## Pressure as a route to a target density in Cs2CaSnBr6 (P4/mmm)

The pressure is varied until the density of Cs2CaSnBr6 (P4/mmm) comes to 3.84 g/cm³, within 0.02 g/cm³. The runs use SevenNet-l3i5 in SevenNet 0.13.0. A run can be set up at 0, 0.5, 1 and 2 GPa, but not at any other setting.

Starting at 2 GPa, the calculation gives 4.09 g/cm³. The current result is too high, and pressure raises the density. The search therefore continues with 1 GPa, which gives 3.94 g/cm³. A straight line through the last two runs reaches the target at about 0.33 GPa. The nearest available setting is 0.5 GPa, which gives 3.85 g/cm³. This is within the tolerance, and the search ends after three runs.